Density of Si (R-3) as a function of pressure

For Si (R-3), the pressure is sought at which the density equals 2.761 g/cm³, with a tolerance of 0.010 g/cm³. The values are obtained from calculations with PBE in GPAW. Only the settings 0, 2.5, 5 and 7.5 GPa are accessible to calculation.

The starting point is 0 GPa, which gives 2.551 g/cm³. It is known that pressure raises the density. As the value at this stage is too low, the search proceeds to 5 GPa, which gives 2.697 g/cm³. A straight line through the last two runs reaches the target at about 7.2 GPa. The nearest available setting is 7.5 GPa, which gives 2.763 g/cm³. The target is thereby reached within the tolerance, and the search closes after three runs.

The table that follows lists each run in the order in which it was made.

```
pressure (GPa),density (g/cm³)
0,2.551
5,2.697
7.5,2.763
```